**Biaxial strain in the (001) plane as a handle on the density of TiN (rock salt)**

Let's find, for TiN (rock salt), the biaxial strain in the (001) plane at which the density is 5.723 g/cm³, allowing 0.010 g/cm³ either way. The calculations are done with GFN1-xTB in tblite 0.8.0. Our options for the calculation are -2, -1, 0, +1 and +2 %. Any answer has to be one of these.

The first run, at 0 %, gives 5.599 g/cm³. Here is the reasoning. The value is too low, and stretching a crystal usually lowers its density. Following that, we pick −1 % and get 5.661 g/cm³. If the change were linear, the target would be at about −2.0 %. Nearest to that is −2 %, and the run there gives 5.723 g/cm³. Here the result is inside the tolerance, and the search is done after three runs.